# Share of As replaced by P needed for ZnAlAsS (R3m) to reach a target mean nearest-neighbour distance

For ZnAlAsS (R3m), the share of As replaced by P was sought at which the mean nearest-neighbour distance equalled 2.342 Å to within 0.002 Å. All runs used PBEsol in VASP 6.6.1. No runs could be made outside the settings 0, 33.3, 66.7 and 100 %.

A first calculation at 66.7 % returned 2.327 Å. The result fell short of the target, and a single run did not show which way to go. A second run at 100 % gave 2.315 Å. A straight-line estimate through the last two results gave roughly 25 %. Rounded to the nearest available setting, 33.3 %, this yielded 2.341 Å. This was within the tolerance, and the search ended after three runs.